# The biaxial strain in the (001) plane at which Pd (fcc) reaches the wanted mean nearest-neighbour distance

To find the biaxial strain in the (001) plane at which Pd (fcc) has a mean nearest-neighbour distance of 2.7483 Å (within 0.0009 Å), I did a series of PET-MAD-S 1.6 runs with UPET 0.3.1. I should mention that I'm limited to 0, +0.75, +1.5 and +2.25 %, and runs at any other setting aren't possible.

To begin with I did a run at +2.25 % and got 2.7441 Å.

The opening run took the setting at one limit of the range and fell short. Every remaining candidate therefore lay on one side, and +1.5 % came next, giving 2.7487 Å.

That falls within the tolerance, so no further runs were needed.